Using PBEsol in Quantum ESPRESSO, I searched for the biaxial strain in the (0001) plane at which ScAuGe (P6_3mc) has a mean nearest-neighbour distance of 2.5747 Å, with a tolerance of 0.0040 Å. For this part of the report, the only settings that could be modelled were -4.5, -3, -1.5 and 0 %.

The first run, at 0 %, gives 2.6591 Å. It is known that stretching a crystal usually moves its atoms apart. As the result up to this point was too high, this pointed towards −1.5 %, which gave 2.6319 Å. The last two runs, joined by a straight line, point to about −4.7 %. At −4.5 %, the closest setting to that, the value is 2.5774 Å. The result at −4.5 %, 2.5774 Å, meets the target of 2.5747 Å, and the search was complete after three runs.

All the calculations mentioned so far are collected in the table below, in chronological order.

| strain (%) | mean nearest-neighbour distance (Å) |
|---|---|
| 0 | 2.6591 |
| −1.5 | 2.6319 |
| −4.5 | 2.5774 |